# Finding the biaxial strain in the (001) plane at which CaF2 (fluorite) reaches the wanted density

The question was what biaxial strain in the (001) plane brings the density of CaF2 (fluorite) to 3.11 g/cm³, give or take 0.01 g/cm³. I searched for the answer with PBE in CP2K 2026.2. The settings available to me are -1, 0, +1 and +2 %, and nothing in between.

My first run, at 0 %, gave 3.07 g/cm³.

The last result was too low, and since stretching a crystal usually lowers its density, −1 % was the sensible next setting. That run gave 3.11 g/cm³. This is close enough to 3.11 g/cm³, and the search ended with that run.